Adjusting the strain along [010] under uniaxial stress until ZnSiO3 (C2/m) has the required density

I looked for the strain along [010] under uniaxial stress at which the density of ZnSiO3 (C2/m) hits 4.76 g/cm³ (tolerance 0.01 g/cm³), using PBE in the unnamed code. Runs are only available at 0, +1, +2 and +3 %.

The first run, at 0 %, gives 4.79 g/cm³. Stretching a crystal usually lowers its density. With the current value too high, that points to +1 %, and the run there gives 4.76 g/cm³. That is within the tolerance, so the search stops here.